### Tuning the band gap of ZnHgS2 (P3m1) through the biaxial strain in the (10-10) plane

The question was what biaxial strain in the (10-10) plane brings the band gap of ZnHgS2 (P3m1) to 0.400 eV, give or take 0.002 eV. I searched for the answer with PBEsol in VASP. Any run I do has to be at one of -1, -0.5, 0, +0.5 and +1 %, as no other settings are possible.

Starting at -0.5 %, I got a value of 0.394 eV. This was too low. To see which way the value moves, I ran +0.5 % as well and got 0.346 eV. The last step went the wrong way, so I tried -1 % on the other side. It gave 0.400 eV. This meets the target of 0.400 eV within the tolerance, and I ended the search after three runs.